This section traces a search for the biaxial strain in the (0001) plane at which the mean nearest-neighbour distance of NbCuO3 (R-3c) equals 2.011 Å, within 0.003 Å, based on PBE calculations performed in the unnamed plane-wave code. It should be kept in mind that the calculations were restricted to -2, -1, 0, +1 and +2 %.

The first run, at 0 %, gives 1.994 Å. The current value is too low, and the physics offers a clear guide here: stretching a crystal usually moves its atoms apart. Following this, the search turns to +2 %, where the value is 2.029 Å.

The last two runs, joined by a straight line, point to roughly +1.0 %. At +1 %, the closest setting available, the value is 2.012 Å. This meets the target of 2.011 Å within the tolerance, which concludes the search after three runs.